Question: which of 12 crystals of space group P3m1 has a band gap of 2.20 eV, within 0.10 eV? We calculate the band gap with HSE06 in PySCF 2.15.1, one candidate at a time. All structures were first relaxed with PBEsol. The calculations here then started from them.

The table lists the known mean atomic mass of each candidate.

```
candidate   mean atomic mass (u)
In2AsP                      83.9
ZnCdHgS3                    79.1
InAlSb2                     96.3
Al2GaInSb4                  90.7
Al2AsP                      40.0
CdZnS2                      60.5
Ga2AsP                      61.3
In4Sb2AsP                  101.1
Zn2CdTe3                   104.3
AlInP2                      50.9
Al2InBi3                   132.6
Al2GaN3                     27.6
```

The choice is guided by earlier results for crystals of space group P3m1, in which a higher mean atomic mass mostly meant a smaller band gap.

Starting with Al2GaInSb4, we get a band gap of 0.51 eV. Since that is too low, we pick a crystal with a lower mean atomic mass, namely Al2AsP at 40.0 u. It gives 2.45 eV. The last two results, on a straight line, point to a mean atomic mass of about 46.5 u. AlInP2 is closest with 50.9 u and gives 2.18 eV. That settles it. This crystal is the one looked for.